Which of the crystals that contain aluminium reaches a chosen band gap

Which of 12 crystals that contain aluminium has a band gap of 4.7 eV, within 0.2 eV? We calculate the band gap with r2SCAN in VASP, one candidate at a time. A relaxation with PBE precedes these calculations and fixes the crystal structures. The table below gives the known mean atomic mass of each candidate.

```
candidate    structure  mean atomic mass (u)
LuAlO3             R3m                 49.99
AlGaBSb3          P3m1                 78.80
La2AlPtSn2        Imm2                122.88
LuScAl2O6         Pmma                 36.99
Al4InSb5           R3m                 83.15
AlIn3As4         P-43m                 83.89
Al3BN4            P3m1                 18.47
Al2Ga2SbAs3       Cmm2                 67.49
Al3Ga2SbAs4        R3m                 64.18
Sc5AlN6           P31m                 27.98
AlGa3As3P           Cm                 61.49
AlInCu2O4        P-31m                 41.61
```

The choice of the next candidate follows a trend seen in earlier results for crystals that contain aluminium: a higher mean atomic mass mostly comes with a smaller band gap.

The search starts with LuAlO3. Its band gap is 4.2 eV. Too low a value calls for a lower mean atomic mass. With 41.61 u, AlInCu2O4 fits, and its calculation yields 1.2 eV. Contrary to the rule of thumb, AlInCu2O4 takes us further from the target. The mean atomic mass alone does not decide the outcome, and the search goes on. We are below the target and move to Al3BN4, whose mean atomic mass of 18.47 u is lower. This gives 4.7 eV. Here the result agrees with the target of 4.7 eV, which identifies this crystal as the one sought.